This workflow searches 8 crystals that contain silicon for a maximum zone-centre phonon frequency without LO shift of 555.1 cm⁻¹, accepting results within 6.0 cm⁻¹. Each candidate is calculated in turn with r2SCAN+D3(BJ) in GPAW. Earlier calculations give the following values of mean nearest-neighbour distance for the candidates.

| candidate | structure | mean nearest-neighbour distance (Å) |
|---|---|---|
| SiSe2 | Ibam | 2.2833 |
| SiH | P-3m1 | 1.4902 |
| SiI3 | C2/m | 2.4221 |
| SiGe2C | P-6m2 | 2.1125 |
| SiI4 | P-43m | 2.4454 |
| SiTe2 | Ibam | 2.5207 |
| BaSi2 | P6/mmm | 2.7424 |
| SiBr3 | C2/m | 2.2090 |

For crystals that contain silicon, earlier calculations indicate that a lower maximum zone-centre phonon frequency without LO shift mostly accompanies a larger mean nearest-neighbour distance. The candidates are ranked accordingly.

1. The search starts with SiSe2. Its maximum zone-centre phonon frequency without LO shift comes out at 508.5 cm⁻¹.
2. The last result is short of the target, so the search moves to SiBr3, which has a smaller mean nearest-neighbour distance (2.2090 Å). It returns 553.1 cm⁻¹.

With this result inside the tolerance, the crystal sought has been found.